**Finding the pressure at which Mg (hcp) has a given lattice parameter a**

Find the pressure for which the lattice parameter a of Mg (hcp) equals 3.048 Å, within 0.007 Å. The calculations use PET-OMat-S and run in UPET. The allowed settings are 0, 1.5, 3 and 6 GPa. We cannot run a calculation at any other setting.

The first setting is 0 GPa. The value there is 3.185 Å. We have a value that is too high. It is known that pressure usually shortens the lattice parameters. This points to 3 GPa as the next setting. That run gives 3.106 Å.

By a linear estimate, the target is reached at about 5.2 GPa. We take 6 GPa, the nearest setting. The run gives 3.051 Å. The result lies within the tolerance. We are done after three runs.

All runs so far are collected in the following table, in order.

| pressure (GPa) | a (Å) |
|---|---|
| 0 | 3.185 |
| 3 | 3.106 |
| 6 | 3.051 |